For Ti3SnS8 (P-4m2), a volume per atom of 16.731 Å³ is wanted, within 0.200 Å³. The pressure that gives it is found from SevenNet-0 calculations in SevenNet 0.13.0. Only the settings 0, 5, 10 and 20 GPa are available for runs.

The search is started at 10 GPa. The result is 17.216 Å³. The present value is too high. The side to search is set by a known relation: pressure lowers the volume per atom. Accordingly 20 GPa is used. It yields 16.262 Å³. No setting meets the tolerance. The target of 16.731 Å³ lies between the results of 10 GPa and 20 GPa, which are neighbours among the available settings. Neither result is close enough. The nearest is obtained with 20 GPa, at 16.262 Å³. A straight line between the two results reaches the target at about 15.1 GPa.